### Finding the biaxial strain in the (010) plane that gives Mn3Ga2Fe3 (Amm2) a chosen in-plane stress

The question is at which biaxial strain in the (010) plane the in-plane stress of Mn3Ga2Fe3 (Amm2) reaches 9.9 GPa, within 0.7 GPa. Calculations with PBEsol in Quantum ESPRESSO 7.5 answer it. The permitted settings are -3, -1.5, +1.5 and +3 %. Runs at other settings are not possible.

Run one is at -3 %. It gives -3.4 GPa.

The value so far is too low. It is known that more stretching needs more tensile stress. The next setting is chosen on the side this points to. That setting is -1.5 %. It gives -1.6 GPa.

The last step fell short. Going on to +3 % gives 9.7 GPa.

The tolerance is met. The search is complete after three runs.